Finding a crystal with a target surface energy among films that contain sulfur

Which of the 10 films that contain sulfur has a surface energy within 0.03 J/m² of 1.09 J/m²? I calculated the candidates in turn with PET-MAD-S 1.6+D3(BJ), using UPET. The mean nearest-neighbour distance of each candidate is known from earlier calculations and is listed below.

```
candidate         crystal structure    film  mean nearest-neighbour distance (Å)
ZnS(10-10)                   P6_3mc   4.4 Å                               2.1716
AlCuS2(110)                   I-42d   5.7 Å                               2.2052
NaBiS2(010)                    Fdd2   5.8 Å                               2.5929
Sr2SO(11-20)                   R-3m   5.9 Å                               2.5627
AgGaS2(110)                   I-42d   8.2 Å                               2.2949
CdHgTeS(11-20)                  R3m   8.7 Å                               2.5783
CuInS2(110)                   I-42d   5.9 Å                               2.2801
ZnCd2SeS2(11-20)               P3m1   8.3 Å                               2.4001
ZnAlPS(11-20)                   R3m  13.4 Å                               2.2914
LaSO(110)                      Cmce   5.4 Å                               2.1452
```

The choice of the next candidate is guided by earlier results for films that contain sulfur, in which a larger mean nearest-neighbour distance mostly coincided with a lower surface energy. For the first candidate, LaSO(110), the surface energy comes out as 1.15 J/m². The value is too high. Moving to a larger mean nearest-neighbour distance, the next candidate was ZnS(10-10), with 2.1716 Å, and it gave 1.08 J/m². This crystal is accordingly the one that was being looked for, and no further candidates need to be examined.